The volume per atom of LaRh2As2 (P4/nmm) depends on the biaxial strain in the (001) plane. The aim is a value of 18.86 Å³, within 0.02 Å³. The runs use r2SCAN in GPAW. Calculations are available only at -1.5, -0.75, 0, +0.75 and +1.5 %.

A first calculation at 0 % yields 18.74 Å³.

A result that is too low calls for a change of setting. The change is chosen because stretching a crystal usually gives it more volume. +0.75 % is taken next. It yields 18.86 Å³.

The target of 18.86 Å³ is reached within the tolerance. The search ends after two runs.